The search covers 11 crystals of three elements, looking for a mean nearest-neighbour distance of 1.99 Å give or take 0.04 Å. Each candidate is calculated in turn, with PET-OMat-S in UPET.

The mean atomic mass of each candidate is already known and is listed below.

```
candidate         structure  mean atomic mass (u)
LaGa3Te4               I422                107.31
Si5Ge5C2               P3m1                 43.97
HfWO5                Pmn2_1                 63.19
SiGe2Pb                P3m1                 95.14
Zn8Se3S5               P3m1                 57.52
GaCuSi         half-Heusler                 53.78
CsGeBr3    cubic perovskite                 89.05
Al3GaH12               R-3m                 10.17
Zn2NiO3               P-3m1                 39.57
ZrTa2N3               P-3m1                 82.52
Ru3GaC                Pm-3m                 76.99
```

For crystals of three elements, earlier results link a higher mean atomic mass with a larger mean nearest-neighbour distance in most cases. That trend steers the choice of candidate.

1. CsGeBr3 is calculated first and gives 3.04 Å.
2. Too high. The next candidate should have a lower mean atomic mass, so Al3GaH12 (10.17 u) is tried. It gives 1.73 Å.
3. Since the value is too low, Zn2NiO3 is chosen for its higher mean atomic mass of 39.57 u. Its result is 2.14 Å.

The search stops here without a result. The target was 1.99 Å. Going by the rule and the values gathered, the mean atomic mass should lie between 10.17 u and 39.57 u, yet no candidate still to be tried falls within those bounds. Zn2NiO3 came closest, at 2.14 Å.